The target is a band gap of 4.1 eV, with a tolerance of 0.1 eV. We compute candidates from 8 crystals of three elements one after the other, using PBE in the unnamed plane-wave code. For each candidate, the formation energy is known from earlier calculations. The table lists these values.

| candidate | formation energy (eV/atom) |
|---|---|
| Al2Fe6C (P4/mmm) | -0.199 |
| SnSiO4 (P-42_1m) | -1.990 |
| LuAlO3 (R32) | -3.082 |
| Hf5Nb2N7 (C2/m) | -1.478 |
| HfWSi2 (Pmc2_1) | -0.314 |
| LaWSb3 (Pbcm) | -0.350 |
| NbFeO4 (I-4m2) | -2.049 |
| Zn3CdO4 (P3m1) | -1.283 |

Among crystals of three elements, a higher formation energy has mostly gone together with a smaller band gap in earlier results, and the search makes use of this.

The first candidate is LaWSb3, and its band gap comes out as 0.0 eV.

To raise the result, we pick LuAlO3, whose formation energy is lower at -3.082 eV/atom. The calculation gives 4.1 eV.

That is within the tolerance, so the search has found its crystal.